Calculations with PBE in VASP 6.6.1, done one candidate at a time, were used to find which of 11 point defects in crystals that contain nickel has a maximum gap near the Fermi level of 1.7 eV, within 0.1 eV. Known changes in volume per atom from earlier calculations, per candidate:

| candidate | crystal structure | defect | change in volume (%) |
|---|---|---|---|
| AlNi2SbO6 | R3 | Sn-doped, cell of 40 atoms | 3.676 |
| NiCO3 | R-3c | 16.7% N | -3.002 |
| HfTiNi2Sn2 | Pmn2_1 | Bi-doped, cell of 24 atoms | 0.814 |
| NiN2O6 | Pa-3 | Si-doped, cell of 36 atoms | 2.958 |
| HfNiSn | half-Heusler | In-doped, cell of 24 atoms | 0.341 |
| TiNiSn | I-4m2 | 25% Nb, +0.75% biaxial strain in the (001) plane | 0.418 |
| Ni3TeO6 | R3 | Fe-doped, cell of 40 atoms | 0.691 |
| ScNiSb | half-Heusler | Pb-doped, cell of 24 atoms | 0.956 |
| K2NiF4 | I4/mmm | Mg-doped, cell of 28 atoms | -0.129 |
| HfNiSi | I-4m2 | Ge-doped, −0.75% biaxial strain in the (001) plane, cell of 24 atoms | 0.280 |
| Ti2CdNiO6 | R3 | Ag-doped, cell of 40 atoms | -0.277 |

Among point defects in crystals that contain nickel, a larger change in volume per atom has mostly gone with a smaller maximum gap near the Fermi level in earlier results, so the search uses that.

Starting with Ge-doped HfNiSi, the maximum gap near the Fermi level comes out as 0.6 eV. The result is too low. NiCO3 with 16.7% N, whose change in volume per atom is -3.002 % and so smaller, gives 1.7 eV. That is close enough to 1.7 eV to be within the tolerance, so this crystal is the one sought.